Selection among films with (010) faces by electron affinity

The search covers 11 films with (010) faces. Its aim is an electron affinity of 2.18 eV, within 0.10 eV. Each step is one calculation with PBEsol in Quantum ESPRESSO.

The table below lists one value per candidate. That value is the band gap, taken from earlier calculations.

| candidate | crystal structure | film | band gap (eV) |
|---|---|---|---|
| BaS2(010) | C2/c | 7.0 Å | 1.18 |
| In2O3(010) | Pbcn | 8.3 Å | 0.40 |
| BaSnO2(010) | P2_1/c | 16.4 Å | 1.72 |
| GaInAsP(010) | Pm | 18.3 Å | 0.90 |
| AlGaIn2P4(010) | Cm | 10.0 Å | 1.37 |
| ZrHfO4(010) | P2_1/c | 4.8 Å | 4.36 |
| CsPbBr3(010) | Pnma | 6.8 Å | 3.45 |
| BaCSNCl(010) | P2_1/m | 4.6 Å | 4.15 |
| BaH2(010) | Pnma | 10.3 Å | 2.51 |
| Sc4AlInN6(010) | C2/m | 9.4 Å | 0.94 |
| AlGa2N3(010) | Immm | 6.2 Å | 0.43 |

For films with (010) faces, the band gap and the electron affinity tend to move in opposite directions. A larger band gap usually means a smaller electron affinity. The search uses this pattern.

Candidate one is AlGa2N3(010). The calculated value is 4.16 eV.

The value is too high. The search moves to a larger band gap. For BaH2(010), with 2.51 eV, the result is 1.10 eV.

The last two results, joined by a straight line, suggest a band gap of about 1.78 eV. Among those left, BaSnO2(010) (1.72 eV) is closest, and it gives 1.74 eV.

The linear estimate from the last two results is a band gap of roughly 1.18 eV. BaS2(010), with 1.18 eV, is the closest of those left, and its result is 2.22 eV.

This crystal meets the target of 2.18 eV. The search ends here.